Among 9 crystals of space group I-4, one with a minimum direct gap of 4.20 eV, within 0.10 eV, is sought. Each candidate gets a separate HSE06 calculation in VASP. All calculations use structures previously relaxed with r2SCAN.

The candidates and their known mean atomic masses:

```
candidate   mean atomic mass (u)
Zn4BeSe5                      67
Zn2SiGeP4                     44
Be2GeSnSb4                    87
ZnCuAgGeS4                    55
GaAgSiSe4                     75
BeAg2SnSe4                    82
VBO4                          21
CuAuRe2O8                     63
YScV2O8                       30
```

In earlier results for crystals of space group I-4, those with a higher mean atomic mass mostly have a smaller minimum direct gap. The choice of candidate follows this trend.

1. First calculated is GaAgSiSe4: 2.90 eV.
2. This is too low, so the next candidate has a lower mean atomic mass: ZnCuAgGeS4, at 55 u. It gives 1.58 eV.
3. Against the rule of thumb, ZnCuAgGeS4 lands further from the target. The mean atomic mass alone does not decide the outcome, and the search continues. Since the result lies below the target, VBO4 comes next, with a lower mean atomic mass of 21 u. Its value is 4.40 eV.
4. Linear estimate: a mean atomic mass of about 23 u. Nearest remaining candidate: YScV2O8, at 30 u, giving 4.14 eV.

After four runs, YScV2O8 gives 4.14 eV, meeting the target.